Screening crystals of space group I4mm that contain oxygen for a set value of formation energy

Which of 15 crystals of space group I4mm that contain oxygen has a formation energy of -2.5639 eV/atom, within 0.0900 eV/atom? The formation energy is calculated with SevenNet-0 in SevenNet 0.13.0, one candidate at a time. The table gives the known mean atomic mass for every candidate.

| candidate | mean atomic mass (u) |
|---|---|
| LaLuMgO4 | 57.45 |
| BaAl2Pb3Bi2O12 | 71.14 |
| Ba3SrZr2Hf2O12 | 61.55 |
| ZrHfPb2O6 | 78.01 |
| La4Sn3PbO4 | 98.58 |
| La4SnPb3O4 | 113.33 |
| TaSbO5 | 54.67 |
| LuMgScO4 | 44.03 |
| ZrPtPb3O7 | 84.99 |
| SnPbSeO2 | 87.38 |
| SrLaAlO4 | 45.36 |
| Sr3HfRuO7 | 54.53 |
| BaNb2Al2Pb3O12 | 59.53 |
| SnPbSO2 | 77.99 |
| SnPbTeO2 | 97.10 |

Among crystals of space group I4mm that contain oxygen, a higher mean atomic mass has mostly gone with a higher formation energy in earlier results. The choice of candidates follows this.

For the first candidate, SnPbSO2, the calculated formation energy is -0.8605 eV/atom. To bring the value down, a candidate with a lower mean atomic mass is taken: LuMgScO4, at 44.03 u. The result is -2.9702 eV/atom. Joining the last two results by a straight line gives a mean atomic mass of about 50.57 u for the target. Sr3HfRuO7, whose mean atomic mass is 54.53 u, is the nearest remaining choice and gives -2.6247 eV/atom. The target was -2.5639 eV/atom. This crystal meets it within the tolerance, so the search stops here.